Screening crystals that contain terbium by mean nearest-neighbour distance

Among 11 crystals that contain terbium, the one with a mean nearest-neighbour distance of 2.75 Å, within 0.03 Å, is sought. The mean nearest-neighbour distance is calculated for one candidate at a time, with PBE in VASP. The candidates are listed below, with their known mean atomic mass.

```
candidate,structure,mean atomic mass (u)
TbNiSb,half-Heusler,113
TbO2,fluorite,64
TbY2ClO4,P4/mmm,55
Tb2BiO2,I4/mmm,112
TbP,rock salt,95
TbBi,rock salt,184
TbVO4,I4_1/amd,46
TbN,rock salt,86
TbInAu2,Heusler,167
TbSe,rock salt,119
TbRhSi3,I4mm,69
```

It has been found for crystals that contain terbium that, where the mean atomic mass is higher, the mean nearest-neighbour distance is mostly larger as well. This guides the search. The search begins with TbO2. It gives 2.31 Å. Too low a value is found. Next comes TbNiSb, whose mean atomic mass is higher, at 113 u. The result is 2.77 Å. With this crystal, the search is complete after two runs.